The question is which biaxial strain in the (001) plane gives Ga3P2N (I-4m2) a volume per atom of 16.928 Å³, with a tolerance of 0.020 Å³. Runs with PBEsol in Quantum ESPRESSO 7.5 settle it. The calculations cover only the settings -0.75, 0, +0.75 and +1.5 %.

A first calculation at 0 % returns 16.795 Å³. So far the value is too low. Given that stretching a crystal usually gives it more volume, the search turns to +1.5 %, where the calculation yields 17.047 Å³.

A linear estimate from the last two runs places the target near +0.79 %. We run at +0.75 %, the closest available setting, and obtain 16.930 Å³. Here the result reaches the target of 16.928 Å³ within the tolerance, and the search ends.